## Crystals of two elements: selection by maximum zone-centre phonon frequency without LO shift

The question addressed was which of 10 crystals of two elements would have a maximum zone-centre phonon frequency without LO shift of 574.7 cm⁻¹ with a tolerance of 20.0 cm⁻¹. Calculations with PBEsol in VASP were performed on one candidate at a time.

The table below gives the mean nearest-neighbour distance of every candidate, as known from previous calculations.

| candidate | structure | mean nearest-neighbour distance (Å) |
|---|---|---|
| NaCa | P4/mmm | 3.75 |
| AgPd | WC type | 2.78 |
| Mg2C3 | Pnnm | 1.67 |
| GeSe2 | I-42d | 2.38 |
| TeO2 | P4_12_12 | 1.92 |
| Si3As4 | P31c | 2.38 |
| MgZr | R-3m | 3.03 |
| Si7C | P-4m2 | 2.21 |
| SiGe | I2_12_12_1 | 2.38 |
| Zr2Ni | I4/mcm | 2.68 |

For crystals of two elements, previous results indicated that the mean nearest-neighbour distance and the maximum zone-centre phonon frequency without LO shift mostly moved in opposite directions, those with a larger mean nearest-neighbour distance having a lower maximum zone-centre phonon frequency without LO shift. This informed the selection.

The first calculation, for SiGe, yielded 471.9 cm⁻¹.

The value lay below the target, so the search moved to a smaller mean nearest-neighbour distance. For TeO2, with 1.92 Å, the calculation gave 725.3 cm⁻¹.

A straight line through the last two results put the target at a mean nearest-neighbour distance of about 2.19 Å. Of the candidates left, Si7C came nearest, at 2.21 Å, and it gave 568.2 cm⁻¹.

The value agreed with the target of 574.7 cm⁻¹, so this crystal was taken as the one sought.